The question here is which of 15 crystals that contain caesium has a mean nearest-neighbour distance of 3.5030 Å, within 0.0500 Å. The mean nearest-neighbour distance is calculated one candidate at a time with PET-MAD-S 1.6+D3(BJ) in UPET. The table below lists the known mean atomic mass for each of the candidates.

```
candidate,structure,mean atomic mass (u)
Cs5Ca2As3,I4/mmm,96.9
Cs2CaH2Cl2,P4/mmm,54.1
CsMgF3,cubic perovskite,42.8
Cs2PdF6,Fm-3m,54.0
Cs4RbCa2As3,I4/mmm,92.2
Cs2AgSbI6,Fm-3m,125.7
CsSnBr3,cubic perovskite,98.3
CsK2P,Heusler,60.5
CsNa2CuSe2,P4mm,66.7
Cs2TeCl6,Fm-3m,67.3
CsNa2CuS2,P4mm,51.1
Cs2Pb2BrCl5,I4/mmm,93.7
CsScTl2F6,I4/m,70.1
Cs2GeH6,Fm-3m,38.3
CsK2Sb,Heusler,83.2
```

Previous results for crystals that contain caesium indicate that the mean nearest-neighbour distance is mostly larger where the mean atomic mass is higher. This relation guided the search.

The first candidate is Cs2GeH6, and its mean nearest-neighbour distance comes out as 1.9990 Å. The value is too low. The next choice is therefore Cs5Ca2As3, which has a higher mean atomic mass of 96.9 u, and its result is 3.4541 Å. Since this lies within the tolerance, this crystal is the one being searched for.